Calculations with PET-OMAD-S in UPET serve to establish the biaxial strain in the (010) plane at which Al3Ni2Cu3 (C2/m) attains a volume per atom of 12.450 Å³, within 0.030 Å³. The available runs are restricted to the settings -1.5, 0, +1.5 and +3 %.

Starting at 0 %, the calculation returns 12.209 Å³. It is known that stretching a crystal usually gives it more volume. With the present value too low, the appropriate next setting is +3 %, and it gives 12.671 Å³.

From the last two runs, a linear estimate puts the target at approximately +1.6 %. The next run is therefore at +1.5 %, the nearest setting available, and gives 12.445 Å³. The value is within the tolerance of the target, so the search stops here, after three runs in total.